Which of 10 germanium-doped crystals that contain silicon has a substitution energy of 0.259 eV, within 0.050 eV? We calculate the substitution energy for one candidate at a time, with PBEsol in the unnamed plane-wave code. We already know the change in volume per atom of every candidate from earlier calculations. Here they are.

| candidate | crystal structure | defect | change in volume (%) |
|---|---|---|---|
| TaNbWSi6 | P2 | Ge-doped, cell of 36 atoms | 0.5 |
| YSi2 | I4_1/amd | Ge-doped, cell of 30 atoms | 0.7 |
| W2Mo3Si3 | Ibam | Ge-doped, cell of 32 atoms | 0.5 |
| Cs2SiF6 | Fm-3m | Ge-doped, cell of 36 atoms | 0.8 |
| NiPt3Si4 | Pm | Ge-doped, cell of 32 atoms | 0.6 |
| Hf3Si2 | P4/mbm | Ge-doped, cell of 30 atoms | 0.4 |
| CaSi2 | R-3m | Ge-doped, −1.2% biaxial strain in the (0001) plane, cell of 48 atoms | 0.0 |
| ThTc2Si2 | I4/mmm | Ge-doped, +1.6% biaxial strain in the (001) plane, cell of 25 atoms | 0.5 |
| HfNi2Si2 | I4/mmm | Ge-doped, cell of 45 atoms | 0.4 |
| BaSi2 | P4_332 | Ge-doped, cell of 48 atoms | 0.3 |

Earlier results for germanium-doped crystals that contain silicon show that those with a larger change in volume per atom mostly have a higher substitution energy. We use this to guide the choice.

The first candidate is Ge-doped W2Mo3Si3. Its substitution energy comes out as 1.049 eV. The result lies above the target. The next candidate needs a smaller change in volume per atom. We take Ge-doped BaSi2 (0.3 %) and get -0.145 eV. Too low. Ge-doped Hf3Si2 has a larger change in volume per atom, 0.4 %. Its result is 0.254 eV. That matches the target of 0.259 eV, and we stop here after three runs.